**Tuning the Sommerfeld coefficient of FeSi2 (fluorite) by thickness of a film with (110) faces**

We looked for the thickness of a film with (110) faces at which FeSi2 (fluorite) has a Sommerfeld coefficient of 2.158 mJ/(K²·mol of atoms), to within 0.020 mJ/(K²·mol of atoms), using PBEsol+DMFT in w2dynamics. Structure relaxation had been done in advance, with r2SCAN. DMFT describes the paramagnet at 600 K. Only the settings 3.8, 5.7, 7.6 and 9.4 Å were available for the runs.

A first run was made at 3.8 Å and gave 1.229 mJ/(K²·mol of atoms).

After the first run at the end of the range gave too low a value, the only settings left were on one side of it. We ran 7.6 Å next. The result was 2.120 mJ/(K²·mol of atoms).

The step had been in the right direction but too small. A run further on, at 9.4 Å, gave 2.168 mJ/(K²·mol of atoms).

This was close enough to 2.158 mJ/(K²·mol of atoms), which ended the search after three runs.